The Fermi velocity of Li2AuSn (F-43m) as a function of pressure

For Li2AuSn (F-43m), we seek the pressure at which the Fermi velocity equals 11.279 ×10⁵ m/s within 0.050 ×10⁵ m/s, using TPSS calculations in VASP 6.6.1. For reference, the available settings are 0, 4, 8 and 16 GPa, and no others.

The first run, at 16 GPa, gives 11.671 ×10⁵ m/s. A value above the target at the outermost setting leaves settings on one side only. The next, 4 GPa, yields 10.973 ×10⁵ m/s.

From the last two runs, a linear estimate gives roughly 9.3 GPa. The next run is at 8 GPa, the nearest available setting, with a result of 11.262 ×10⁵ m/s. The value is now close enough to 11.279 ×10⁵ m/s, and the search ends after three runs.